To find which of 9 crystals of space group C2/m that contain antimony reached a band gap of 1.607 eV, within 0.100 eV, candidates were calculated singly with HSE06@PBE in GPAW. The structures used here had first been relaxed with PBE.

The table gives the mean atomic mass of each candidate, known in advance.

| candidate | mean atomic mass (u) |
|---|---|
| CdSbS2Br | 76 |
| K4AgAuSb2 | 88 |
| Sb4Te3S3 | 97 |
| Ca4SbPI2 | 71 |
| Sb2Te2S | 106 |
| Li5SbO5 | 21 |
| TaSbO5 | 55 |
| Y4NbBi2SbO14 | 55 |
| Sb4PClO4 | 62 |

Previous calculations on crystals of space group C2/m that contain antimony had shown a tendency for the band gap to be smaller when the mean atomic mass was higher. That tendency guided which candidate came next. The first candidate was TaSbO5, with a band gap of 3.548 eV. With the result too high, the next pick was K4AgAuSb2, whose mean atomic mass was higher at 88 u. It gave 1.567 eV. This was the crystal in question, since its value lay within the tolerance of the target.